## Selecting a crystal with a target electron affinity from sheets that contain chlorine

To identify a crystal with an electron affinity of 6.48 eV (tolerance 0.10 eV) among 12 sheets that contain chlorine, PBE+D3(BJ) calculations were run in the unnamed code for one candidate at a time. Values of the mean nearest-neighbour distance from earlier calculations are given for all candidates in the table that follows.

\begin{tabular}{lrr}
\hline
candidate & form & mean nearest-neighbour distance (Å) \\
\hline
AlCl3 & single layer & 2.33 \\
NiCl2 & single layer & 2.39 \\
MgCdCl4 & single layer & 2.55 \\
GaTeCl & single layer & 2.35 \\
CuCl2 & 3 layers & 2.28 \\
Re3Se4Cl & single layer & 2.48 \\
MgCl2 & 4 layers & 2.51 \\
PdPtCl4 & 2 layers & 2.31 \\
LiBiBr2Cl2 & 5 layers & 2.68 \\
NaNbCl6 & 2 layers & 2.42 \\
Zr2TiSnN4Cl4 & single layer & 2.20 \\
LuYCl6 & 4 layers & 2.60 \\
\hline
\end{tabular}

For sheets that contain chlorine, previous results indicated that a larger mean nearest-neighbour distance was mostly accompanied by a smaller electron affinity. This trend was used to choose the next candidate.

1. The initial candidate, LuYCl6, gave an electron affinity of 3.40 eV.
2. As the last result was too low, the search moved to a smaller mean nearest-neighbour distance and took CuCl2 (2.28 Å), giving 6.47 eV.

This matched the target of 6.48 eV within the tolerance, so this crystal was the one being looked for.